# The pressure at which GeBi2Te2S2 (I-4m2) reaches a target change in volume per atom

At which pressure does the change in volume per atom of GeBi2Te2S2 (I-4m2) reach -6.150 %, within 0.400 %? r2SCAN+rVV10 calculations in the unnamed code answer this. Runs are possible at 2, 4, 6 and 8 GPa, and at no other setting.

At 6 GPa, the first calculation yields -8.926 %. This falls short of the target, and one point cannot tell the direction. A second run at 2 GPa gives -3.519 %. The last two runs, joined by a straight line, reach the target near 3.9 GPa. The run at 4 GPa, the nearest setting, returns -6.410 %. The result meets the target -6.150 % within the tolerance, and we stop here after three runs.